Our target is a density of 7.105 g/cm³, with a tolerance of 0.200 g/cm³, somewhere among 15 crystals that contain vanadium. We calculate the candidates one by one with PBE in the unnamed plane-wave code. Each candidate's mean atomic mass is known in advance. The values are:

```
candidate             mean atomic mass (u)
Ba2VGaO6 (Pmm2)                      49.13
TaV2MoCN3 (P3m1)                     54.10
Hf2V2SiGe (P4mm)                     93.26
VPb2SbO6 (Amm2)                      68.31
TiTaV2C4 (P2/m)                      47.34
VFeSb (half-Heusler)                 76.18
V4SeS7 (R3m)                         42.26
VNi2Sb (Heusler)                     72.52
VSi3C4 (P3m1)                        22.91
NbVSi2 (Pmmm)                        50.00
VMnB4 (Pmmm)                         24.85
V3MoO8 (Cm)                          31.40
HfVCN (R3m)                          63.86
VPtRu3Si5 (P4mm)                     68.97
NbV2C3 (P-3m1)                       38.47
```

For crystals that contain vanadium, earlier results suggest that the density is mostly higher when the mean atomic mass is higher. The choice of candidates follows this trend.

1. The search begins with NbVSi2, whose density is 5.719 g/cm³.
2. The target lies above this result, so the search continues with HfVCN, which has a higher mean atomic mass of 63.86 u. It yields 10.066 g/cm³.
3. A linear estimate based on the last two results points to a mean atomic mass of about 54.42 u. The nearest candidate still available is TaV2MoCN3, with 54.10 u. It gives 9.219 g/cm³.

After three runs, the workflow stops without finding a suitable crystal. The earlier results and the search rule point to a mean atomic mass between 50.00 u and 54.10 u. No candidate left to try lies in that interval, and the nearest value we obtained was 5.719 g/cm³, for NbVSi2.